Formation energy target across crystals of space group Fdd2

Which of 11 crystals of space group Fdd2 has a formation energy of -1.463 eV/atom, within 0.080 eV/atom? Candidates are calculated one by one with PBE+U in VASP 6.6.1. The table lists the known mean atomic mass of each candidate.

| candidate | mean atomic mass (u) |
|---|---|
| SrV2P2O10 | 27.4 |
| Rb3Fe2O4 | 48.0 |
| SrV2As2O10 | 33.3 |
| Na2CoGe2O6 | 31.5 |
| FeAg2Si2O6 | 38.5 |
| SrEu2As4 | 98.7 |
| Gd2Pd2Ge | 120.0 |
| Li2Eu2Sn | 87.3 |
| KNa2Co2O4 | 29.7 |
| Na2NiGe2O6 | 31.4 |
| LiTi2MnF10 | 24.8 |

Guide for the selection: in earlier results for crystals of space group Fdd2, mean atomic masses and formation energies mostly rise together. Run 1, SrV2As2O10: -2.296 eV/atom. This lies below the target. A crystal with a higher mean atomic mass is tried next: Rb3Fe2O4, at 48.0 u. The result is -1.541 eV/atom. Target met. This crystal ends the search after two runs.